Calculations with LDA in VASP 6.6.1 locate the biaxial strain in the (001) plane that brings the density of BeSO4 (I-4) to 2.544 g/cm³, within 0.009 g/cm³. Results are available solely for -2.4, -1.2, 0, +1.2 and +2.4 %.

At -2.4 % the result is 2.679 g/cm³. The value so far is too high. Since stretching a crystal usually lowers its density, the next run uses 0 %, which gives 2.589 g/cm³. By a straight line through the two latest runs, the target lies at about +1.2 %, so +1.2 % is next, giving 2.544 g/cm³. This meets the target within the tolerance and concludes the search.

The following table lists all runs in chronological order.

| strain (%) | density (g/cm³) |
|---|---|
| -2.4 | 2.679 |
| 0 | 2.589 |
| 1.2 | 2.544 |